### Search over share of Te replaced by S for the density of CdTe (zinc blende)

Target: a density of 5.35 g/cm³ for CdTe (zinc blende), to within 0.05 g/cm³. Variable: share of Te replaced by S. Calculations: PBE, CP2K. Calculations are available only at 0, 25, 50, 75 and 100 %.

At 50 %, the calculation yields 5.13 g/cm³.

The value falls short of the target. One run does not show which way to go, so the next is at 25 %, giving 5.32 g/cm³.

The deviation from the target 5.35 g/cm³ is within the tolerance, so the search stops here.